### Finding the number of layers that gives SnO (P4/nmm) a chosen ionisation energy

The question here is at which number of layers the ionisation energy of SnO (P4/nmm) reaches 5.45 eV, within 0.06 eV. We answer it with LDA calculations in SIESTA 5.4.2. Keep in mind that runs are possible only at 1, 2, 3 and 4 layers, and at no other setting.

First we try 3 layers. The result is 4.34 eV.

The value is below the target, and one point doesn't show us the direction. A second run at 4 layers gives 4.27 eV.

The last step took us further from the target, so we switch sides and run at 2 layers. The result is 4.56 eV.

That step went the right way but not far enough, so we go on to 1 layer. It gives 5.48 eV.

This is close enough to 5.45 eV, and we can stop after four runs.